**Finding the biaxial strain in the (100) plane that gives CoNiI4 (C2/m) a chosen volume per atom**

The task is to find the biaxial strain in the (100) plane at which CoNiI4 (C2/m) has a volume per atom of 28.295 Å³. A result within 0.080 Å³ counts. We use rev-vdW-DF2 in VASP. Our choice is limited to 0, +1, +2 and +3 %. Any other setting is outside what we can compute.

First try: +2 %. This gives 28.479 Å³.
We are too high at the moment. Recall that stretching a crystal usually gives it more volume. This points us to +1 %, which gives 28.080 Å³.
No setting reaches the target. The target of 28.295 Å³ lies between the results for +1 % and +2 %, which are neighbours, but neither is within the tolerance. The closest is +2 %, with 28.479 Å³. A straight line between the two results reaches the target at about +1.5 %.